The question is which share of Y replaced by Sc brings the density of states near the Fermi level of YAg (CsCl type) to 0.896 states/eV per atom, within 0.010 states/eV per atom. Runs with LDA in ABINIT 10.8.3 are used to find it. The structures were not relaxed at the level used here. They were relaxed beforehand with PBEsol. Each calculation must use one of the settings 0, 25, 50, 75 and 100 %. Settings outside this list are not available.

A first calculation is made at 50 %. It yields 0.946 states/eV per atom. The value exceeds the target. A second setting, 25 %, is tried to see how the result responds. It gives 0.891 states/eV per atom. The target was 0.896 states/eV per atom, and this result lies within the tolerance. The search therefore ends.